To find a crystal with an effective hole mass of 0.576 mₑ, within 0.020 mₑ, among 10 crystals of space group P2/m, the candidates are calculated successively with r2SCAN in VASP. The structures used here are those obtained from a previous relaxation with PBE+D3(BJ).

Earlier calculations provide the minimum direct gap for every candidate, as given in the following table.

```
candidate  minimum direct gap (eV)
Mo2SeS3                       1.43
ZrPtS4                        1.04
TiPtS4                        0.54
PtSnSe2S2                     0.85
InAgI4                        1.15
ZrTiN2Cl2                     1.89
HfPtS4                        1.14
GeSnS4                        1.35
ZrPtSe2S2                     0.76
HfPtSe2S2                     0.88
```

In earlier results for crystals of space group P2/m, the minimum direct gap and the effective hole mass mostly rise together, those with a larger minimum direct gap having a larger effective hole mass. This serves as a guide to the choice.

1. The search begins with ZrPtS4, whose effective hole mass is calculated to be 0.538 mₑ.
2. Since the value falls short of the target, the next candidate should have a larger minimum direct gap. The choice falls on HfPtS4 (1.14 eV), which gives 0.585 mₑ.

This crystal is therefore the one sought, and the search ends.